Using SevenNet-l3i5 in SevenNet, we calculate the longitudinal speed of sound of 10 crystals of three elements one at a time until one reaches 4.704 km/s, within 0.070 km/s.

The following table gives the volume per atom of every candidate, as found in earlier calculations.

| candidate | volume per atom (Å³) |
|---|---|
| SiGe5N8 (R-3m) | 10.0 |
| Si6GeSn5 (P31m) | 27.3 |
| NaBO2 (P2_1/c) | 13.6 |
| YScAl4 (Pmma) | 19.3 |
| ZrCrN2 (P-3m1) | 10.7 |
| ZrHfN2 (P4/nmm) | 12.0 |
| TiAlAs2 (P-4m2) | 24.3 |
| Co2NiSn (P4/mmm) | 13.1 |
| CaZn3O4 (P3m1) | 13.7 |
| Ru4SiGe3 (R3) | 14.4 |

To decide which candidate to try, we rely on earlier results for crystals of three elements, in which those with a larger volume per atom mostly have a lower longitudinal speed of sound.

We start with SiGe5N8 and obtain a longitudinal speed of sound of 8.492 km/s. Since the result is above the target, we turn to a crystal with a larger volume per atom, namely Si6GeSn5 (27.3 Å³). It gives 4.459 km/s. Taking the last two results as points on a straight line places the target at a volume per atom near 26.2 Å³. With 24.3 Å³, TiAlAs2 is the nearest remaining candidate. It gives 4.736 km/s. This is the crystal we were looking for, so the search ends here after three runs.